### Finding the strain along [001] under uniaxial stress that gives WO3 (ReO3 type) a chosen transverse strain

The transverse strain of WO3 (ReO3 type) depends on the strain along [001] under uniaxial stress. We look for the strain along [001] under uniaxial stress that gives −0.10 %, within 0.01 %. For this we run LDA calculations in Quantum ESPRESSO 7.5. The calculations can be done only at -1.6, -0.8, +0.8 and +1.6 %.

The first setting tried is −0.8 %. It yields 0.05 %. The last result was too high. The next step follows from the fact that a crystal that is stretched in one direction usually shrinks across it. We therefore try +1.6 %. The run gives −0.10 %. The tolerance is met. The search took two runs in total.